Among 11 crystals that contain gallium, one with an effective electron mass of 0.056 mₑ, within 0.010 mₑ, is sought. Calculations use LDA in SIESTA, for one candidate at a time. All structures were first relaxed with PBE. The calculations here used those structures. The band gap of each candidate is known from earlier calculations. The values are listed below.

```
candidate     structure  band gap (eV)
Ga2Ge2O7           C2/c            2.2
Al2GaInO6            Cm            1.8
Al5GaSb2As4          P1            0.8
ScAl2GaN4            Pm            3.1
Al2GaInAs2P2       P3m1            0.7
ScAlGa2As4           Pc            0.6
Sc2AlGaN4            Cm            0.9
GaAl3N4            P3m1            3.4
AlGa3InP5           R3m            1.0
GaPO4            P3_121            4.2
AlGaAsP             R3m            1.0
```

Earlier work on crystals that contain gallium shows a trend. A larger band gap mostly comes with a larger effective electron mass. The next candidate is chosen with this in mind. AlGaAsP is calculated first. It gives 0.102 mₑ. Since the result is too high, Al2GaInAs2P2 comes next. Its band gap of 0.7 eV is smaller. The calculation gives 0.100 mₑ. The value exceeds the target. A smaller band gap is called for. ScAlGa2As4 has 0.6 eV and gives 0.061 mₑ. This meets the target of 0.056 mₑ, so the search ends here.